Among 12 crystals that contain tellurium, a crystal with a band gap of 2.64 eV, within 0.09 eV, was sought. The band gap was calculated for one candidate at a time with HSE06@PBE in GPAW. The structures used in these calculations had previously been relaxed with PBE.

Each candidate is listed below with its mean atomic mass, which was available before the search.

| candidate | structure | mean atomic mass (u) |
|---|---|---|
| Mg5PbTe5Se | P3m1 | 87 |
| Bi2Sb2Te5Se | Pm | 138 |
| Mg2Cd2Te3Se | Pmm2 | 92 |
| HfTeO5 | Pnma | 55 |
| Ga2HgTe4 | I-4 | 121 |
| Ga2Tl2Te3Se | Cmmm | 126 |
| Ba3Zn3P2TeO14 | P321 | 44 |
| As2Te3 | C2/m | 107 |
| WTeO6 | R-3 | 51 |
| Ge2BiSbTe5 | Cm | 124 |
| KNaTe | Pnma | 63 |
| Cd4TeSe2S | Amm2 | 96 |

For crystals that contain tellurium, earlier results indicate that the band gap tends to be smaller when the mean atomic mass is higher. This was used to select the next candidate. The calculation for Ga2HgTe4, taken first, yields 1.27 eV. The result is too low. The next candidate, Mg2Cd2Te3Se, has a lower mean atomic mass (92 u) and gives 1.90 eV. The linear estimate from the last two results is a mean atomic mass of about 58 u. The closest remaining candidate is HfTeO5, with 55 u, and it yields 3.19 eV. A straight line through the last two points reaches the target at a mean atomic mass of about 71 u. Among the candidates not yet calculated, KNaTe (63 u) is closest and yields 2.68 eV. With this result within the tolerance, the search is complete. It required four runs.